For ZrCuSi2 (P4/nmm), the question is which biaxial strain in the (001) plane gives a volume per atom of 14.52 Å³ within 0.02 Å³. Each run is an LDA calculation in CP2K 2026.2. Calculations are available only at -3, -2, -1 and 0 %.

The search begins at 0 % with a result of 14.83 Å³. The last result is too high. As stretching a crystal usually gives it more volume, the next candidate is -2 %, whose run gives 14.53 Å³. This satisfies the tolerance. No more settings are tried.